Using LDA (VWN) in FLEUR MaX-R8.1, we will calculate the Fermi velocity of 13 crystals of space group I4/mmm one by one until we find one at 3.9 ×10⁵ m/s, allowing a deviation of 0.4 ×10⁵ m/s. The structures used here were relaxed beforehand with a different method, PBEsol. As a starting point, the known mean atomic mass of every candidate is listed in the table below.

| candidate | mean atomic mass (u) |
|---|---|
| Ni2Cu | 60 |
| CdHg3 | 179 |
| Au3Pd | 174 |
| Co2NiPt | 93 |
| VRh2Sn | 94 |
| Pd3Mo | 104 |
| FeCo2Ni | 58 |
| InHg2 | 172 |
| GaHg3 | 168 |
| ScCu2 | 57 |
| Zr2Ag | 97 |
| YAu2 | 161 |
| MgPd3 | 86 |

Since earlier results for crystals of space group I4/mmm show that a higher mean atomic mass mostly comes with a higher Fermi velocity, the mean atomic mass gives us a hint about where to look. As a first try, FeCo2Ni gives 2.9 ×10⁵ m/s. Because the result is too low, we choose Ni2Cu, whose mean atomic mass of 60 u is higher. Its result is 2.2 ×10⁵ m/s. Contrary to expectation, Ni2Cu moved the result away from the target. The mean atomic mass alone does not decide the outcome, and the search goes on. Because the result is too low, we choose MgPd3, whose mean atomic mass of 86 u is higher. Its result is 2.8 ×10⁵ m/s. This is too low, so a crystal with a higher mean atomic mass is taken next: Zr2Ag, with 97 u. It gives 4.1 ×10⁵ m/s. That value is close enough to the target of 3.9 ×10⁵ m/s, and this crystal is the one the search was after. It took four runs.